Which of 12 crystals that contain cadmium has a formation energy of -1.225 eV/atom, within 0.060 eV/atom? The formation energy is calculated for one candidate at a time, with r2SCAN in VASP 6.6.1. Earlier calculations provide the mean nearest-neighbour distance of every candidate. The values are shown below.

| candidate | mean nearest-neighbour distance (Å) |
|---|---|
| Zn5CdO6 (P3m1) | 1.986 |
| TiCd (CsCl type) | 2.886 |
| Cd2SeS (P3m1) | 2.577 |
| Sr2CdSi2O7 (P-42_1m) | 1.823 |
| Cd3Pb3SeS5 (P3m1) | 2.663 |
| CdSnAsP (Cc) | 2.562 |
| CdAg2SiTe4 (Aem2) | 2.646 |
| ZnCd3O4 (P-6m2) | 2.184 |
| CdPb3Te3Se (Pmmm) | 3.100 |
| SrCaCd2 (Heusler) | 3.405 |
| In4CdAs4S (R3m) | 2.602 |
| CdPbSe2 (I4/mcm) | 2.844 |

Among crystals that contain cadmium, a larger mean nearest-neighbour distance has mostly been found together with a higher formation energy in earlier results, and the selection was guided accordingly.

For the first candidate, TiCd, a value of 0.060 eV/atom is found.

With the result too high, ZnCd3O4 is taken next, as its mean nearest-neighbour distance of 2.184 Å is smaller. It gives -1.244 eV/atom.

The target of -1.225 eV/atom is matched within the tolerance by this crystal, and the search was closed after two runs.